This search targets a maximum zone-centre phonon frequency without LO shift of 365.6 cm⁻¹, within 20.0 cm⁻¹, among 9 crystals of space group P-6. Each candidate is calculated separately with SevenNet-l3i5 in SevenNet.

Previous calculations provide the following values of mean nearest-neighbour distance for the candidates:

| candidate | mean nearest-neighbour distance (Å) |
|---|---|
| InPd6BBi | 2.531 |
| Ba2CuTe3 | 2.801 |
| ZrWN2 | 2.148 |
| ZrMoN2 | 2.148 |
| Hf3Co3Si2Ge | 2.513 |
| Mn3Ni3SbP2 | 2.347 |
| Ba2CuS3 | 2.501 |
| Ba2CuSe3 | 2.606 |
| Ni2Pd2SiGe | 2.405 |

Earlier results for crystals of space group P-6 show that a larger mean nearest-neighbour distance mostly goes with a lower maximum zone-centre phonon frequency without LO shift, which guides the choice of candidates. The search begins with Ba2CuTe3. Its calculated maximum zone-centre phonon frequency without LO shift is 199.2 cm⁻¹. To raise the result, the search moves to a smaller mean nearest-neighbour distance with Ba2CuSe3 (2.606 Å), which gives 231.2 cm⁻¹. Too low: the next candidate needs a smaller mean nearest-neighbour distance. Ni2Pd2SiGe, at 2.405 Å, yields 368.9 cm⁻¹. This crystal meets the target of 365.6 cm⁻¹ within the tolerance, so the search stops here.